### Screening of crystals of space group Pm-3m for a target transverse speed of sound

A transverse speed of sound of 4.115 km/s, within 0.100 km/s, is the target for a search among 11 crystals of space group Pm-3m. The calculations use PBEsol in VASP 6.6.1, one candidate after another.

The following table lists the mean nearest-neighbour distance for every candidate, taken from earlier calculations.

```
candidate,mean nearest-neighbour distance (Å)
Sc4AsP3,2.6481
Nb4CN3,2.1978
TiIn3N4,2.2864
LiAg3Cl4,2.7009
Rb3BrO,2.9515
Hf3TiC4,2.2707
NiIr3Si8,2.3689
Sc3GaPb,2.7075
K4BrF3,2.9042
Mg3NiO4,2.0856
TiCr3N4,2.0601
```

For crystals of space group Pm-3m, earlier results link a larger mean nearest-neighbour distance to a lower transverse speed of sound in most cases. The choice of the next candidate follows this trend.

1. Starting with LiAg3Cl4, the result is 1.435 km/s.
2. The value is too low. With a smaller mean nearest-neighbour distance of 2.0601 Å, TiCr3N4 is next and gives 5.065 km/s.
3. By a linear estimate, the target lies at a mean nearest-neighbour distance of about 2.2278 Å. The next candidate is Nb4CN3, nearest at 2.1978 Å, with a result of 4.648 km/s.
4. A straight line through the last two results puts the target at a mean nearest-neighbour distance of about 2.3738 Å. Of the crystals left, NiIr3Si8 comes nearest (2.3689 Å) and gives 2.417 km/s.
5. A linear estimate from the last two results points to a mean nearest-neighbour distance of about 2.2387 Å. The closest remaining candidate is Hf3TiC4, at 2.2707 Å, which gives 4.084 km/s.

This is the crystal that was looked for, and the search stops here.